Which of 17 crystals that contain titanium has a Debye temperature of 443.9 K, within 20.0 K? The Debye temperature is calculated with SevenNet-0 in SevenNet, one candidate at a time.

From earlier calculations, the mean nearest-neighbour distance is known for every candidate:

| candidate | structure | mean nearest-neighbour distance (Å) |
|---|---|---|
| TiCu | C2/m | 2.4848 |
| TiTaW2 | P2/m | 2.7395 |
| TiAl2O5 | Cmcm | 1.8615 |
| TiAlCu | half-Heusler | 2.5158 |
| Ti4CN3 | C2/m | 2.1237 |
| TiAl2Ag | I-4m2 | 2.7623 |
| TiNb2Co8Mo | P3m1 | 2.4706 |
| Ti6AlSn | P-6m2 | 2.8678 |
| Ti3Pb2S2 | R-3m | 2.5926 |
| Ti2CoNi2Si4 | P3m1 | 2.3570 |
| TiTaMo | I4mm | 2.7706 |
| TiTaCo9W | P4mm | 2.5263 |
| Ti3VO8 | Cm | 1.8553 |
| TiVSi4 | F222 | 2.5264 |
| TiGeO3 | cubic perovskite | 2.1000 |
| Ti2Co2SiGe | Pmn2_1 | 2.4067 |
| Hf2TiNbN4 | Cmmm | 2.1990 |

Earlier results for crystals that contain titanium show that those with a larger mean nearest-neighbour distance mostly have a lower Debye temperature, and this guides the choice.

The first candidate is Ti2CoNi2Si4, with a Debye temperature of 241.9 K. Since the result is too low, TiGeO3 is chosen for its smaller mean nearest-neighbour distance (2.1000 Å). It gives 632.7 K. A straight line through the last two results puts the target at a mean nearest-neighbour distance of about 2.2242 Å. Of those left, Hf2TiNbN4 comes nearest (2.1990 Å), and it gives 452.4 K. The search is complete, since this crystal's result is within the tolerance.